**Finding the right band gap among crystals that contain antimony**

Task: among 9 crystals that contain antimony, find one with a band gap of 0.81 eV to within 0.05 eV. Candidates are calculated one after another with r2SCAN+D3(BJ) in VASP. Before these calculations, all structures had been relaxed with r2SCAN. We already have the mean atomic mass for all candidates, listed here:

| candidate | mean atomic mass (u) |
|---|---|
| In2SbAs (R3m) | 107 |
| AlIn2Sb2As (Imm2) | 96 |
| Al2InSb3 (Imm2) | 89 |
| LaAgSb2 (P4/nmm) | 123 |
| AlGaSbAs (R3m) | 73 |
| Ga2SbAs (R3m) | 84 |
| CdSnBiSb (I2_12_12_1) | 140 |
| Na3Sb (Fm-3m) | 48 |
| Al2GaSb2As (Imm2) | 74 |

In earlier results for crystals that contain antimony, those with a higher mean atomic mass mostly showed a smaller band gap. So we lean on the mean atomic mass when choosing.

Starting with Na3Sb: 1.20 eV.

Since the value exceeds the target, the next candidate is AlGaSbAs, whose mean atomic mass is higher at 73 u. Its result is 0.80 eV.

That settles it: this is the crystal we were looking for.